## Determination of the biaxial strain in the (0001) plane yielding a specified maximum zone-centre phonon frequency without LO shift for MgHgS2 (R3m)

Calculations with vdW-DF-cx in SIESTA were used to find the biaxial strain in the (0001) plane at which MgHgS2 (R3m) attains a maximum zone-centre phonon frequency without LO shift of 337.1 cm⁻¹, within 2.0 cm⁻¹. The settings available for the runs are limited to -3, -1.5, 0, +1.5 and +3 %.

At -1.5 %, the first calculation yielded 347.1 cm⁻¹. As the value was too high and the direction of change was not yet known, a second run was made at +1.5 %. It gave 330.5 cm⁻¹. By a linear estimate, the target is reached at about +0.3 %. The run at the nearest setting, 0 %, yielded 338.3 cm⁻¹. This lies within the tolerance, and the search was ended after three runs.